We screen 12 crystals of four elements for a longitudinal speed of sound of 3.9 km/s, within 0.1 km/s, calculating one candidate after another with LDA in CP2K 2026.2.

From earlier calculations, the candidates have the following mean nearest-neighbour distances.

| candidate | structure | mean nearest-neighbour distance (Å) |
|---|---|---|
| GaIn2AsP2 | P3m1 | 2.45 |
| AsPTe2Se | R3m | 2.73 |
| CdHgTeS | P3m1 | 2.59 |
| CdHgTeSe | P4/mmm | 2.90 |
| Y2VAsO8 | I-4m2 | 1.79 |
| Rb2Ca2SbAs | P4mm | 3.15 |
| Al2InBiAs2 | P3m1 | 2.54 |
| Zn2GaPN4 | I-4 | 1.78 |
| ScSbTe2Se | R3m | 2.84 |
| AlGaCdTe4 | I-4 | 2.64 |
| Al2Ga2SbAs3 | Pm | 2.46 |
| AlGa2In3Sb6 | P31m | 2.68 |

For crystals of four elements, earlier results show that a larger mean nearest-neighbour distance mostly goes with a lower longitudinal speed of sound, and the choice of candidates follows this.

The longitudinal speed of sound of Zn2GaPN4, the first candidate, comes out as 7.8 km/s.

Too high, so we move to a larger mean nearest-neighbour distance: ScSbTe2Se, with 2.84 Å, gives 3.7 km/s.

The last two results, joined by a straight line, point to a mean nearest-neighbour distance of about 2.79 Å. The nearest candidate left is AsPTe2Se (2.73 Å), which gives 3.7 km/s.

Too low, so we move to a smaller mean nearest-neighbour distance: AlGa2In3Sb6, with 2.68 Å, gives 3.9 km/s.

The result meets the target of 3.9 km/s within tolerance, and the search ends with this crystal after four runs.